The target was a band gap of 0.353 eV, within 0.010 eV, among 8 crystals of space group P2/m that contain nitrogen. Calculations used optB88-vdW in SIESTA, one candidate at a time. The crystal structures had been relaxed with r2SCAN before these calculations. For all candidates, the mean atomic mass was known beforehand:

```
candidate	mean atomic mass (u)
Y6ScGaN8	47.51
Y6ScBN8	43.83
Y6ScInN8	50.33
TiMo3N4	48.97
Y3Sc2InN6	46.29
ScAl2InN4	33.72
YScAl2N4	30.48
Y3Sc2GaN6	42.53
```

Earlier data on crystals of space group P2/m that contain nitrogen linked a higher mean atomic mass with a smaller band gap in most cases. This relation, limited to crystals of space group P2/m that contain nitrogen, directed the search. The first candidate was TiMo3N4, with a calculated band gap of 0.000 eV. The result lay below the target. The next candidate, Y6ScBN8, had a lower mean atomic mass (43.83 u) and gave 0.347 eV. The match was found here, after two runs.